This section searches 16 crystals with the rock-salt structure for a transverse speed of sound of 6.04 km/s, within 0.10 km/s. Calculations are done individually with UPET 0.3.1, using PET-MAD-S 1.6.

Known values of the mean atomic mass for all candidates are given in the following table.

| candidate | mean atomic mass (u) |
|---|---|
| LiI | 67 |
| TiC | 30 |
| MgSe | 52 |
| LaP | 85 |
| LaN | 76 |
| InS | 73 |
| LaBi | 174 |
| LaAs | 107 |
| PbSe | 143 |
| GeSn | 96 |
| LaSb | 130 |
| ZnTe | 96 |
| TiN | 31 |
| CaSe | 60 |
| InAs | 95 |
| ZrN | 53 |

In earlier results for crystals with the rock-salt structure, mean atomic mass and transverse speed of sound mostly change in opposite directions. Candidates are chosen accordingly.

First run: LaP, with a transverse speed of sound of 3.07 km/s.

The result falls short of the target. The next candidate has a lower mean atomic mass: TiC (30 u), which gives 6.05 km/s.

With this result the target of 6.04 km/s is met. This is the crystal sought.